The aim is to find the biaxial strain in the (10-10) plane that gives AlInCu2O4 (P-3m1) a maximum zone-centre phonon frequency without LO shift of 788.45 cm⁻¹, to within 4.00 cm⁻¹. We run calculations with PBEsol in the unnamed code to find it. The runs are limited to -2, -1, 0, +1 and +2 %.

The first result, at 0 %, is 746.69 cm⁻¹. This is below the target. We cannot yet tell which way to move. A second run at +1 % gives 725.24 cm⁻¹.

A linear estimate from the last two runs gives about -1.9 %. The closest setting we have is -2 %. The run there gives 789.75 cm⁻¹. This is within the tolerance, and the search is finished.

The next table shows every run in the order it was done.

```
strain (%)  max. phonon at Γ, no LO shift (cm⁻¹)
0                                         746.69
1                                         725.24
-2                                        789.75
```